Which biaxial strain in the (0001) plane gives Si4Ge3Sn2C3 (P3m1) a volume per atom of 18.089 Å³, allowing 0.050 Å³? The answer comes from calculations with rev-vdW-DF2, run in VASP. Runs can only be done at 0, +1.2, +2.4 and +3.6 %. Nothing in between is available.

At 0 %, the first calculation yields 17.453 Å³. So far the result is too low. It is known that stretching a crystal usually gives it more volume. This points to +1.2 % as the next setting, and it gives 17.711 Å³. The linear estimate from the last two runs puts the target near +3.0 %. We run at +2.4 %, the closest setting, and obtain 18.067 Å³. This lies within the tolerance, and the search ends.